Which share of I replaced by Cl gives Bi2I5Br (single layer) a formation energy of −0.9322 eV/atom? A result within 0.0100 eV/atom counts as a hit. Runs are made with PBEsol in VASP. The calculations can be done only at 0, 40, 60, 80 and 100 %.

The first run is at 40 %. It gives −0.8148 eV/atom. This value is too high. One run does not show which way to go. So we make a second run at 60 %. It gives −0.8727 eV/atom.

Draw a straight line through the last two results. It meets the target near 81 %. The closest setting we can use is 80 %, which gives −0.9342 eV/atom. The tolerance is met. The search took three runs in total.